Our target is a minimum optical phonon frequency of 96 cm⁻¹, with a tolerance of 4 cm⁻¹. The candidates are 12 crystals of three elements. We compute their minimum optical phonon frequencies one by one with r2SCAN in the unnamed code.

The table lists the bulk modulus of each candidate. These values come from earlier calculations.

| candidate | structure | bulk modulus (GPa) |
|---|---|---|
| Al3NiCu | P3m1 | 132.4 |
| Ga2InN3 | Imm2 | 174.5 |
| NbVN2 | Pmm2 | 331.9 |
| ZrSnTe | P4/nmm | 88.1 |
| TaNbMo2 | P2/m | 230.0 |
| HfTaC2 | P4/nmm | 290.4 |
| Hf2TaC3 | P-3m1 | 276.7 |
| Cu2PtRh | I4/mmm | 212.7 |
| Sc2InN3 | P4/mmm | 202.7 |
| BaCd2P2 | P-3m1 | 56.1 |
| AlGaRu2 | Heusler | 224.9 |
| TiNbMo2 | Cmmm | 202.3 |

We can use a trend found in earlier results for crystals of three elements. In these crystals, the minimum optical phonon frequency is mostly higher where the bulk modulus is higher. That guides our choice.

The search begins with Cu2PtRh, which gives 102 cm⁻¹.

We are above the target. We therefore move to a lower bulk modulus. The candidate Sc2InN3 has 202.7 GPa and gives 95 cm⁻¹.

This lies within the tolerance. The search therefore stops at this crystal.